Search across crystals that contain nitrogen for a given transverse speed of sound

Which of the 14 crystals that contain nitrogen has a transverse speed of sound of 5.1 km/s, to within 0.1 km/s? The transverse speed of sound is calculated for one candidate at a time with PET-OMAD-S in UPET. For all candidates, the mean atomic mass is available in advance:

```
candidate   structure  mean atomic mass (u)
Sc6AlN7          R-3m                  28.2
ZrHf6InN8       Fm-3m                  86.8
Zr3Hf2NbN6       P3m1                  67.3
AlBN2           P-4m2                  16.5
ZrTi6N7          C2/m                  34.0
Zr2HfTaN4        P3m1                  74.7
LaHfN2           R-3m                  86.4
Sc3GaN4        I4/mmm                  32.6
HfNbAlN3        P-3m1                  56.7
Ta2VCN2            Pm                  75.5
V3Ga3N8           P-6                  33.9
Ta2Nb2CN         P3m1                  95.6
ZrHfTiN3         Imm2                  59.9
HfSiGe4N8         R3m                  43.5
```

In earlier results for crystals that contain nitrogen, crystals whose mean atomic mass is higher mostly have a transverse speed of sound that is lower. This trend steers the search. We begin with Zr3Hf2NbN6, which gives 3.8 km/s. The result lies below the target. We therefore move to a lower mean atomic mass and try HfSiGe4N8 (43.5 u), which gives 4.2 km/s. Too low. The next choice is Sc6AlN7, whose mean atomic mass of 28.2 u is lower, and it yields 6.0 km/s. A straight line through the last two results puts the target at a mean atomic mass of about 35.9 u. Of the remaining candidates, ZrTi6N7 comes closest (34.0 u), and it gives 5.1 km/s. This crystal meets the target of 5.1 km/s, which concludes the search after four runs.